### Screening crystals that contain silicon for a target effective hole mass

We have 14 crystals that contain silicon. We want one with an effective hole mass of 4.33 mₑ, give or take 0.20 mₑ. Each candidate is calculated in turn, using PBE in CP2K.

The table below lists the band gap for each candidate. These values come from earlier calculations.

```
candidate      structure  band gap (eV)
In2SiGeO7             Pm           1.58
Hf2SiGeO8           Immm           1.47
Si11C                 C2           0.42
SiSnC2              P3m1           1.34
Mg2Zn2Si4P3N5         P1           1.80
Si2SnCO8              P3           2.54
HfSi2GeO8           Cmm2           2.26
Si11Ge3             Imm2           0.52
ZrSi4C5              I-4           1.88
Cs2Li2SiO4           P-1           3.79
ZnHgSiS4             I-4           1.73
Si11Ge                C2           0.64
TiSiO4               R3m           3.55
MgZnSiO4            C2/m           2.96
```

We can use a trend seen in crystals that contain silicon. Those with a larger band gap mostly have a larger effective hole mass.

1. The first candidate is HfSi2GeO8. Its effective hole mass comes out at 1.75 mₑ.
2. With the result below the target, the search moved to Cs2Li2SiO4, whose band gap is larger at 3.79 eV, and obtained 4.22 mₑ.

That is our crystal. In total we made two runs.